# Finding the biaxial strain in the (001) plane that gives AlWO4 (C2/m) a target mean nearest-neighbour distance

Target: a mean nearest-neighbour distance of 1.891 Å ± 0.001 Å for AlWO4 (C2/m). The setting varied is biaxial strain in the (001) plane, and each run is an r2SCAN calculation in VASP. The available settings are limited to -1.2, 0, +1.2 and +2.4 %.

Starting at 0 %, the value obtained is 1.897 Å. It is known that stretching a crystal usually moves its atoms apart. As the value at this point was too high, −1.2 % was chosen next and returned 1.891 Å. This is within the tolerance of the target, so the search ends here.